Finding the strain along [0001] under uniaxial stress that gives CdPbTe2 (R-3m) the wanted uniaxial stress

The question here is what strain along [0001] under uniaxial stress brings the uniaxial stress of CdPbTe2 (R-3m) to -0.96 GPa, to within 0.10 GPa. Calculations with PET-MAD-S 1.6 in UPET answer it. For this check, the available settings are -2.4, -1.2, +1.2 and +2.4 %, so the answer has to come from one of those.

Run 1 at -1.2 % comes out at -0.46 GPa. The value so far is too high. Since more stretching needs more tensile stress, the next run goes to -2.4 %, which gives -0.98 GPa. Close enough to the target of -0.96 GPa. Done after two runs.